At what isotropic strain does the volume per atom of CsPbCl3 (cubic perovskite) come to 34.5 Å³, within 0.2 Å³? This is settled by calculations with the unnamed code using PBE. In practice this question can only be addressed at -3, -2.4, -1.8, -1.2, -0.6 and 0 %, since these are the only settings at which runs are possible.

The search begins at 0 %, where the result is 37.7 Å³. The result so far was too high, and since a stretched lattice has more volume per atom, the next run used -1.8 %, which gave 35.7 Å³. On a linear estimate the target lies at about -2.88 %, and at -3 %, the nearest setting available, one obtains 34.4 Å³. Since this meets the target of 34.5 Å³ within the tolerance, the search ended here, having required three runs in all.

Taken together, these calculations are summarized below in the order in which they were made.

```
strain (%)	volume per atom (Å³)
0	37.7
-1.8	35.7
-3	34.4
```